A target shear modulus among crystals of space group P4/mmm

The aim is a shear modulus of 22.7 GPa (within 5.0 GPa) among 9 crystals of space group P4/mmm. PET-OMat-S calculations in UPET 0.3.1 treat one candidate at a time. Earlier calculations give the mean nearest-neighbour distance of each candidate, as listed below.

```
candidate    mean nearest-neighbour distance (Å)
WTeO2                                      2.152
ScAl2InN4                                  2.157
MnCoNi6                                    2.480
Li2MgBi                                    3.104
TiAlN2                                     2.077
Al5Ni2PtRu2                                2.543
Hg3SnTe2S2                                 2.913
InPtSn                                     2.801
Al4NiPd                                    2.491
```

Earlier results for crystals of space group P4/mmm indicate that those with a larger mean nearest-neighbour distance mostly have a lower shear modulus, which is used to guide the search.

For Al4NiPd, the first candidate, the calculated shear modulus is 53.9 GPa. A larger mean nearest-neighbour distance is needed, and InPtSn (2.801 Å) is calculated next, returning 21.7 GPa. This crystal is the one sought, and the search ends after two runs.